The target is a band gap of 1.44 eV for CsPbIBr2 (Amm2), within 0.01 eV. I varied the strain along [100] under uniaxial stress and calculated each setting with PBEsol in VASP. At the moment the only settings I can compute are -1.5, 0, +1.5 and +3 %.

At 0 %, the first result is 1.50 eV.

The value is above the target. With a single run the direction is unclear, so I tried -1.5 %. That gives 1.53 eV.

Drawing a straight line through the last two points puts the target near +3.0 %. The nearest setting I can use is +3 %. It gives 1.41 eV.

A straight line through the last two runs reaches the target at about +1.9 %. The nearest available setting is +1.5 %, which gives 1.44 eV.

That result meets the target within the tolerance. No further runs are needed.